For Si (diamond), which pressure gives a band gap of 0.53 eV, within 0.01 eV? I find out by running PBE calculations in VASP 6.6.1. Keep in mind that the calculations cover just 0, 1.5, 3, 4.5 and 6 GPa. Values in between were not computed.

I begin with 3 GPa, which yields 0.56 eV.

The value is above the target. With a single run I cannot tell the direction, so I try 4.5 GPa next and get 0.53 eV.

This is within the tolerance of the target, so I stop here after two runs.